### Finding a target band gap among crystals that contain sulfur

Which of 10 crystals that contain sulfur has a band gap of 1.69 eV, within 0.07 eV? The band gap is calculated for one candidate at a time with r2SCAN in VASP.

The formation energies of the candidates come from earlier calculations. They are as follows.

| candidate | formation energy (eV/atom) |
|---|---|
| Zn2CdSe2S (P1) | −0.832 |
| LuAlGa2S6 (R3) | −1.158 |
| Hg5Te4S (R3m) | −0.170 |
| KAu3S2 (C2/m) | −0.389 |
| Cu3AsS4 (Pmn2_1) | −0.299 |
| HfTiS4 (Pc) | −1.526 |
| Li2ScAsS4 (C2/m) | −1.336 |
| Sr2S3 (I4_1md) | −1.871 |
| LuCuSeS (I4_1md) | −1.323 |
| CoS (NiAs type) | −0.330 |

The choice is guided by earlier results for crystals that contain sulfur. In these, a higher formation energy mostly comes with a smaller band gap.

The first run is for LuCuSeS. Its band gap is 1.27 eV. The value falls short. Moving to a lower formation energy, the next candidate is HfTiS4 (−1.526 eV/atom). It gives 0.59 eV. The run for HfTiS4 went the wrong way. The formation energy evidently does not settle the outcome by itself. Since the value lies below the target, we take Sr2S3, whose formation energy is lower at −1.871 eV/atom. Its result is 1.65 eV. The crystal meets the target. No further candidates are needed.